### Identifying a crystal with a prescribed bulk modulus among crystals of space group R-3m

We searched among 12 crystals of space group R-3m for one with a bulk modulus of 154.2 GPa, within 7.0 GPa, calculating the bulk modulus with PET-OMat-S in UPET 0.3.1 for one candidate at a time.

Values of the volume per atom for all candidates are available from earlier calculations and are listed below.

```
candidate    volume per atom (Å³)
Co2Ni3O5                    9.607
Cu6Pt                      12.568
Co2Ni2Ru                   11.614
Cs4NbBiCl12                37.202
TiW4                       16.076
GdYP2                      23.227
Sc2AlAg5                   18.349
YPt3B                      16.345
Pb7Se3S4                   28.305
NiAg                       14.212
Na6SeC                     27.637
KLaCl4                     31.000
```

Since earlier results for crystals of space group R-3m show that a lower bulk modulus is mostly found where the volume per atom is larger, the search was directed accordingly.

The first candidate, Na6SeC, gives a bulk modulus of 9.7 GPa. This is below the target, so we turned to a crystal with a smaller volume per atom, namely Co2Ni2Ru (11.614 Å³), which gives 192.2 GPa. Going by a linear estimate through the last two results, the target lies at a volume per atom near 14.950 Å³. Among the remaining crystals, NiAg is closest with 14.212 Å³, and it gives 133.7 GPa. A straight line through the last two results puts the target at a volume per atom of about 13.302 Å³. Of those left, Cu6Pt comes nearest (12.568 Å³), and it gives 154.2 GPa. This crystal is therefore the one sought, and the search ended after four runs.